Here the search runs over 16 point defects in crystals that contain molybdenum: the aim is a change in volume per atom of 1.070 %, within 0.200 %, and each candidate is calculated on its own with r2SCAN+D3(BJ) in VASP. The distance to the site's neighbours of every candidate is known from earlier calculations and is listed here.

| candidate | crystal structure | defect | mean distance to neighbours (Å) |
|---|---|---|---|
| TiMoSe4 | P-6m2 | Ta-doped, cell of 24 atoms | 2.574 |
| MoS2 | R3m | 3.12% As | 2.526 |
| WMo3S8 | Imm2 | Cr-doped, cell of 24 atoms | 2.327 |
| WMoSeS3 | P3m1 | Ta-doped, cell of 24 atoms | 2.436 |
| NbMo3Se8 | P-6m2 | S-doped, cell of 36 atoms | 2.411 |
| TaMoSeS3 | P3m1 | I-doped, cell of 24 atoms | 2.834 |
| WMoTe4 | Pmn2_1 | 6.25% As | 2.574 |
| NbMoSe4 | P-6m2 | W-doped, cell of 24 atoms | 2.540 |
| ZrMoS4 | R3m | Hf-doped, cell of 24 atoms | 2.506 |
| TiMoS4 | P-6m2 | Cl-doped, cell of 24 atoms | 2.494 |
| Mo4Se5S3 | P3m1 | W-doped, cell of 36 atoms | 2.466 |
| Mo4SeS7 | P3m1 | 14.3% As | 2.617 |
| ReMo3S8 | Pmm2 | 12.5% As | 2.550 |
| NbW2MoS8 | Cm | 12.5% P | 2.405 |
| TiMoTe2Se2 | P3m1 | Bi-doped, cell of 24 atoms | 2.884 |
| Mo4Te2Se3S3 | P3m1 | 8.33% Sb | 2.638 |

Earlier results for point defects in crystals that contain molybdenum show that those with a larger distance to the site's neighbours mostly have a larger change in volume per atom as well, which helps to guide the choice.

1. First up is W-doped NbMoSe4: its change in volume per atom comes out at -0.059 %.
2. To bring the value up, the next choice has a larger distance to the site's neighbours: Mo4Te2Se3S3 with 8.33% Sb, at 2.638 Å, giving 2.725 %.
3. That is too high, so the next candidate should have a smaller distance to the site's neighbours: ReMo3S8 with 12.5% As, with 2.550 Å. It gives 1.172 %.

This is the crystal being sought, so the search ends here.